Among 10 crystals of three elements, we seek a crystal whose minimum direct gap equals 4.32 eV to within 0.10 eV. Candidates are calculated one after the other with HSE06, using the unnamed code. The structures used here are those obtained earlier by relaxation with PBE. Known values of the mean atomic mass for the candidates are as follows.

```
candidate         structure  mean atomic mass (u)
CaSO4                 F-43m                  22.7
YScO3                I4/mcm                  36.4
HgPbS2               I4/mcm                 118.0
Ti3GeO8                P2/m                  28.7
HfPbO3     cubic perovskite                  86.7
ZnCdAs4                F222                  79.6
Ga2AsP                P-4m2                  61.3
RbTaO3                 Amm2                  62.9
AlSbO3     cubic perovskite                  39.3
Ge3Sn3N8                 Cc                  49.0
```

Earlier results for crystals of three elements show that those with a higher mean atomic mass mostly have a smaller minimum direct gap. This guides the choice of the next candidate.

ZnCdAs4 is calculated first and gives 1.45 eV. Too low a result calls for a lower mean atomic mass. The candidate YScO3, at 36.4 u, gives 4.58 eV. A straight line through the two latest results reaches the target at a mean atomic mass near 40.0 u. With 39.3 u, AlSbO3 is the nearest remaining candidate and gives 1.96 eV. The search ends without a match. Judging by the results so far and by the rule that guided the search, the wanted crystal should have a mean atomic mass between 36.4 u and 39.3 u, yet none of the untried candidates falls in that interval. The closest result was that of YScO3, at 4.58 eV.